Locating the pressure at which In3Sb2As (Imm2) attains a prescribed lattice parameter a

We ask what pressure brings the lattice parameter a of In3Sb2As (Imm2) to 4.407 Å, allowing a deviation of 0.005 Å. The answer is sought through calculations with PBEsol in VASP. It should be kept in mind that the available settings are restricted to 0, 1, 2 and 4 GPa, and no calculation can be performed between or beyond them.

Starting at 0 GPa, one obtains 4.515 Å. It is known that pressure usually shortens the lattice parameters. With the current value too high, this fixes the side on which the search must continue, and the run with 2 GPa returned 4.457 Å. Taking the last two results as lying on a straight line gives an estimate of about 3.7 GPa for the target. The closest setting available is 4 GPa, where the calculation gives 4.408 Å. That is close enough to 4.407 Å, so no further run is needed.

The runs described above are collected in the following table in the order in which they were carried out.

```
pressure (GPa)  a (Å)
0               4.515
2               4.457
4               4.408
```